We want to find the biaxial strain in the (001) plane at which MgZnO2 (Cm) has a mean nearest-neighbour distance of 1.974 Å, give or take 0.001 Å. The runs use PBEsol in VASP. We can run the calculation at -1.6, -0.8, 0, +0.8 and +1.6 %, and at no other setting.

The search begins at 0 %, with a result of 1.969 Å. The result so far is too low, and stretching a crystal usually moves its atoms apart. On that basis the search continues with +0.8 %, which returns 1.974 Å. This meets the target of 1.974 Å within the tolerance, so no further runs are needed.